# SiO2 (rutile) and biaxial strain in the (001) plane: a step-by-step search for a wanted volume per atom

Here we search for the biaxial strain in the (001) plane that brings the volume per atom of SiO2 (rutile) to 7.59 Å³, to within 0.02 Å³. Each trial is a calculation with non-SCC DFTB in DFTB+ 25.1. Only 0, +0.8, +1.6 and +2.4 % are available as settings for the runs, and any answer must be chosen from among them.

We begin with a first run at 0 %, which gives 7.48 Å³. With a value that is too low, we can use what physics tells us to pick the next setting. In this case stretching a crystal usually gives it more volume, which points toward +0.8 %, and that setting gives 7.59 Å³. This is close enough to 7.59 Å³ to count as a match, so no further runs are needed. In total we made two runs.